## Using the biaxial strain in the (100) plane to reach a given volume per atom for CoNiAu2Sn4 (P2/m)

At what biaxial strain in the (100) plane does the volume per atom of CoNiAu2Sn4 (P2/m) reach 19.655 Å³, to within 0.040 Å³? We answer this with calculations using r2SCAN in VASP 6.6.1. The runs are restricted to 0, +1, +2 and +3 %, and no other settings can be used.

A first run at 0 % yields 19.426 Å³.

Our value is too low. It is known that stretching a crystal usually gives it more volume, so the search continues with +1 %. This gives 19.676 Å³. That is within the tolerance, so the search finishes after two runs.